To find the pressure at which Sr2HfSnO6 (C2/m) has a minimum direct gap of 4.621 eV within 0.030 eV, runs at several settings are calculated with PBEsol in GPAW. Calculations are available only at 0, 4, 8 and 12 GPa.

The calculation at 0 GPa, the first in the series, gives 4.226 eV.

At the first setting, which lies at the edge of the range, the value was too low. The search continues on the only side left, with 8 GPa, and the result is 4.609 eV.

That is close enough to the target of 4.621 eV, and the search stops here.